### Which of the crystals that contain gallium has the wanted transverse speed of sound

I searched 10 crystals that contain gallium for a transverse speed of sound of 2.85 km/s, allowing 0.04 km/s either way, calculating one candidate at a time with LDA in VASP. I already had the mean atomic mass of each candidate. The list follows.

| candidate | mean atomic mass (u) |
|---|---|
| YScGaInN4 (P2/m) | 46.8 |
| GaSb (zinc blende) | 95.7 |
| GaAgTe2 (I-42d) | 108.2 |
| AlGa2N3 (P3m1) | 34.7 |
| Ga3SbAsP (Imm2) | 72.8 |
| ScGaIn2O6 (R3) | 44.0 |
| Ga4Sb2AsP (I-4) | 78.5 |
| Al2Ga2InAs5 (Imm2) | 68.3 |
| ScGaN2 (P3m1) | 35.7 |
| Ga2InN3 (P3m1) | 49.4 |

In my earlier results for crystals that contain gallium, those with a higher mean atomic mass mostly have a lower transverse speed of sound. I used this to guide the choice, but only within crystals that contain gallium.

First I calculated YScGaInN4 and got 3.53 km/s.

To bring the value down, I turned to a crystal with a higher mean atomic mass. That was Al2Ga2InAs5, at 68.3 u, which gave 2.83 km/s.

Since this result is within the tolerance, I stopped here. This is the crystal the search was for.